The aim is to find the biaxial strain in the (010) plane at which W3MoS8 (Imm2) has a density of 7.100 g/cm³, within 0.020 g/cm³. Method: PBE+D3(BJ) in VASP. Runs are possible only at the following settings: -1.6, -0.8, 0, +0.8 and +1.6 %.

At 0 % the result is 7.198 g/cm³. +1.6 % comes next, because stretching a crystal usually lowers its density and the value so far is too high. It gives 7.010 g/cm³. By a straight line through the last two points, the target lies at about +0.83 %. +0.8 % is the nearest setting and gives 7.103 g/cm³. This meets the target of 7.100 g/cm³ within the tolerance, and the search ends after three runs.

The runs, in the order in which they were carried out, are as follows.

| strain (%) | density (g/cm³) |
|---|---|
| 0 | 7.198 |
| 1.6 | 7.010 |
| 0.8 | 7.103 |